**Tuning LuNi5 (P6/mmm) to a target volume per atom by way of the biaxial strain in the (11-20) plane**

The question is at which biaxial strain in the (11-20) plane the volume per atom of LuNi5 (P6/mmm) comes to 12.584 Å³, within 0.040 Å³. It is settled by PBEsol calculations run in VASP. Calculations are available at -2.4, -1.2, 0, +1.2 and +2.4 % and at no other settings.

At 0 % the result is 12.749 Å³.
Current result too high, and stretching a crystal usually gives it more volume, so the search moves to −2.4 %. Result: 12.409 Å³.
A straight line through the last two runs reaches the target at about −1.2 %. The nearest available setting is −1.2 %, which gives 12.573 Å³.
The search ends with this run, as the result lies within the tolerance.